## Adjusting strain along [0001] under uniaxial stress to reach a set minimum direct gap in Ba3AsPO8 (R3m)

For Ba3AsPO8 (R3m), the strain along [0001] under uniaxial stress was sought at which the minimum direct gap equalled 6.396 eV to within 0.010 eV. The runs used HSE06@PBE in GPAW. Structural relaxation had been done earlier with r2SCAN, and those structures were used as input. Calculations could be carried out only at 0, +1.5, +3 and +4.5 %.

The first run, at 0 %, gave 6.615 eV. A value that was too high came from the first run, which had used the setting at the end of the range. The search therefore continued with +3 % on the only side left, and this run gave 6.473 eV. Following a straight line through the last two points, the target was expected at about +4.6 %. The next run, at +4.5 %, gave 6.398 eV. This was within the tolerance of the target, and the search ended after three runs.